Using PBEsol in VASP 6.6.1, we search for the pressure that gives Al2AsP (R3m) a density of 3.063 g/cm³, within a tolerance of 0.010 g/cm³. Keep in mind that the runs are limited to 0, 1.5, 3 and 6 GPa.

Our first calculation is at 1.5 GPa, and it gives 3.121 g/cm³. We are too high at the moment. Recall that pressure raises the density. Following that, we try 0 GPa next, which gives 3.064 g/cm³. This is within the tolerance, and no further runs are needed.